Target: a minimum direct gap of 4.50 eV for AlN (zinc blende), within 0.06 eV. Setting varied: isotropic strain. Method: PBE in the unnamed code. Only the settings -2, -1, -0.5, 0, +0.5, +1, +1.5, +2 and +2.5 % can be used here, so any value in between has to be judged from these runs.

A first calculation at 0 % returns 3.98 eV.

This falls short of the target, but the direction of change is not yet known. A run at −1 % gives 4.24 eV.

A straight line through the last two runs reaches the target at about −2.00 %. The nearest available setting is −2 %, which gives 4.51 eV.

That result is close enough to the target, and the search ends.